At which biaxial strain in the (10-10) plane does the volume per atom of GaP (R-3m) reach 19.94 Å³, within 0.04 Å³? Calculations with LDA in GPAW answer this. Only the settings -2.4, -1.6, -0.8 and 0 % are available for runs.

The first run, at −2.4 %, gives 19.42 Å³.
The current result is too low. Because stretching a crystal usually gives it more volume, the search turned to −0.8 %, which gave 19.86 Å³.
The value moved the right way but has not reached the target. We continue to 0 %. It yields 20.08 Å³.
The search ends without a match. The settings −0.8 % and 0 % are neighbours, and the target of 19.94 Å³ lies between their results. Neither result is within the tolerance. The closest is −0.8 %, with 19.86 Å³. A straight line between the two results reaches the target at about −0.51 %.